Using PBE in SIESTA 5.4.2, we will search for the biaxial strain in the (001) plane at which the density of Al2SbAs (P-4m2) comes to 3.914 g/cm³, allowing a deviation of 0.008 g/cm³. Before you choose, check which settings are available. The calculations exist only for -2, -1, 0, +1 and +2 %.

At +2 %, the first run comes out at 3.756 g/cm³. So far the value is too low. Since stretching a crystal usually lowers its density, the next setting should lie on the side this points to, so we try 0 %. It gives 3.834 g/cm³. Next, we draw a straight line through the last two points. It meets the target near -2.1 %, so we run at -2 %, the closest setting, and get 3.919 g/cm³. Here the result matches the target of 3.914 g/cm³ within the tolerance, and the search ends.